Screening crystals that contain aluminium for a chosen band gap

We are looking among 11 crystals that contain aluminium for one with a band gap of 1.068 eV, give or take 0.070 eV. Each candidate is calculated separately with PBE in GPAW with local orbitals. Before these calculations, the structures had been relaxed with PBEsol. For all candidates the mean atomic mass is known in advance:

```
candidate           mean atomic mass (u)
AlGaIn2As4 (P3m1)                     78
AlGa2As3 (Imm2)                       65
AlGaInN3 (Cmc2_1)                     42
GaAlAs2 (R3m)                         62
AlGa3AsP3 (Amm2)                      50
ScAlGa4In2O12 (P1)                    39
AlFeCu3Pd3 (P-4m2)                    74
AlGa3SbP3 (R3m)                       56
AlGaIn2O6 (P-6m2)                     42
Al2InAs3 (Imm2)                       66
Al3SbAs2 (Imm2)                       59
```

Earlier results for crystals that contain aluminium show that those with a higher mean atomic mass mostly have a smaller band gap. We use this to choose the next candidate.

First up is AlGa2As3, which gives 0.988 eV. Too low. We move to a lower mean atomic mass and take GaAlAs2, with 62 u, which gives 0.924 eV. Against the rule of thumb, GaAlAs2 landed further from the target. The mean atomic mass clearly is not the whole story, so we keep going. Since that is too low, we choose Al3SbAs2, with a lower mean atomic mass of 59 u, and obtain 1.100 eV. So this crystal is the one we were looking for.